# Lattice thermal conductivity at 300 K of ZnBeS2 (P-4m2) as a function of pressure

For ZnBeS2 (P-4m2), the pressure that gives a lattice thermal conductivity at 300 K of 34.3 W/(m K) within 0.3 W/(m K) is determined with PBEsol, using Quantum ESPRESSO 7.5. Only the settings 0, 1.5, 3 and 6 GPa are available for runs.

A first run is made at 0 GPa and gives 30.2 W/(m K). 1.5 GPa was chosen next and gave 32.4 W/(m K). It was selected because the first run, made at an extreme setting, gave a value that was too low, which leaves only the settings on one side. By linear estimate, the target should be reached at about 2.8 GPa. The next run is therefore made at 3 GPa, which gives 34.2 W/(m K). The target of 34.3 W/(m K) is thereby met within the tolerance. No further runs are needed.